### Target volume per atom for GaAlN2 (P3m1): search over biaxial strain in the (10-10) plane

For GaAlN2 (P3m1), the biaxial strain in the (10-10) plane giving a volume per atom of 10.82 Å³ within 0.02 Å³ is located by calculations with PBE in VASP. Calculations are available only at the following settings: -2.4, -1.6, -0.8 and 0 %.

The search starts at 0 %, with a result of 11.20 Å³. It is known that stretching a crystal usually gives it more volume. As the value was too high, the search moved to −1.6 %, and the result was 10.95 Å³. A linear estimate based on the last two runs points to about −2.43 %, and the nearest available setting, −2.4 %, yields 10.83 Å³. The result agrees with the target of 10.82 Å³ within the tolerance, so no further runs were made.